The target is a lattice parameter a of 4.008 Å for Bi2Sb2Te5Se (single layer), with a tolerance of 0.020 Å. Runs with PET-OMAD-S in UPET are made at different values of the share of Te replaced by S until it is met. No settings other than 0, 20, 60, 80 and 100 % can be run.

At 100 %, the first calculation gives 3.955 Å. The first run used an extreme setting, and its value was too low. Only settings on one side therefore remain. The next run uses 60 %. It gives 4.076 Å. Drawing a straight line through the two latest points places the target near 82 %. The run is made at 80 %, the nearest available setting, and gives 4.021 Å. This lies within the tolerance of the target, and the search ends.